The question is this. Which of 10 crystals of space group Pmmm that contain sulfur has a density of 6.980 g/cm³, within 0.100 g/cm³? The density is calculated for one candidate at a time, with r2SCAN in the unnamed code. The table gives the mean atomic mass of each candidate. These values are known in advance.

| candidate | mean atomic mass (u) |
|---|---|
| Zr3HfS8 | 59.1 |
| Sn4Se3S | 93.0 |
| Ge4Se3S | 69.9 |
| Ge3Pb3Te5S | 125.8 |
| Pb2TeS | 143.5 |
| Pb6Te3SeS2 | 147.4 |
| Hg3Pb3Te5S | 157.8 |
| Pb4Se3S | 137.2 |
| Sn3Pb3Te5S | 137.3 |
| MgZnCd2S4 | 55.3 |

We draw on earlier results for crystals of space group Pmmm that contain sulfur. In these, a higher mean atomic mass usually comes with a higher density. The search is guided accordingly.

The first candidate is Pb4Se3S. Its density comes out as 7.918 g/cm³.

The value is too high. A lower mean atomic mass is called for, so Ge3Pb3Te5S comes next (125.8 u). The result is 6.950 g/cm³.

This is the crystal we were looking for.